At what biaxial strain in the (010) plane does the strain normal to the plane of TiAlCoMo (Pmmm) reach 1.5 % within 0.3 %? Runs with WC in GPAW settle this. Calculations are available only at -3, -1.5, +1.5 and +3 %, so the answer must be chosen from these settings.

A first calculation at +3 % yields -2.7 %.

Because a crystal that is stretched in a plane usually gets thinner across it, a value that is too low calls for a move to -1.5 %. That setting gives 1.4 %. The target is reached at -1.5 %, where the value is 1.4 %. In all, two runs were needed.